Selecting from crystals of space group Cm by minimum direct gap

Calculations with LDA in GPAW 26.7.0 are run on 13 crystals of space group Cm in turn. The aim is a minimum direct gap of 0.564 eV. The tolerance is 0.040 eV. Structure relaxation was done in a separate step with r2SCAN+D3(BJ). The search uses the known mean atomic mass of each candidate, given below.

| candidate | mean atomic mass (u) |
|---|---|
| WMoSe2S2 | 84 |
| Bi3SbTeSe3S2 | 118 |
| ZrHf2Se4S2 | 92 |
| ZrHfSe2S2 | 82 |
| Ga5InSe6 | 78 |
| Sb6Te4Se4S | 106 |
| In6TeSe2S3 | 89 |
| Ga8Te2Se3S3 | 72 |
| WMoSe4 | 99 |
| In6Se5S | 93 |
| Mo2TeS3 | 69 |
| BiSbTe2Se | 133 |
| ZrSn2Se3S3 | 74 |

Earlier results for crystals of space group Cm show that those with a higher mean atomic mass mostly have a smaller minimum direct gap. This guides the choice of candidates. The first calculation is for In6TeSe2S3. The minimum direct gap is 0.335 eV. The result lies below the target. The search moves to a lower mean atomic mass. The next candidate is Ga5InSe6, with 78 u. It yields 0.582 eV. Its result matches the target of 0.564 eV within the tolerance. This crystal is the one sought.